We want to find, among 11 crystals that contain zinc, one with a transverse speed of sound of 2.47 km/s give or take 0.04 km/s. Each candidate is calculated in turn using MACE 0.3.16 with MACE-MPA-0.

The table below lists the mean nearest-neighbour distance of each candidate, taken from earlier calculations.

```
candidate	structure	mean nearest-neighbour distance (Å)
Zn3Pt	P-6m2	2.6768
ZnCoTe2	R-3m	2.6899
BaSrZnTeO6	F-43m	2.1645
MgZnCd2O4	P1	2.0516
Li4Zn4As3P	P-43m	2.5375
Mg3Zn4O7	R3m	1.9960
MgZn3Cd2O6	C2	2.0364
MgZn5Se3S3	Pm	2.4108
Zn2CdTe2S	Cm	2.5170
MgHf2ZnO6	R3	2.0501
Zn2SeS	P-4m2	2.4044
```

Among crystals that contain zinc, a larger mean nearest-neighbour distance has mostly gone with a lower transverse speed of sound in earlier results, and the search uses this to choose candidates.

The first candidate is Zn3Pt, and its transverse speed of sound comes out at 1.80 km/s. That is too low, so we move to a crystal with a smaller mean nearest-neighbour distance: Zn2SeS, at 2.4044 Å. It gives 2.49 km/s. This is the crystal we were looking for, and the search ends here.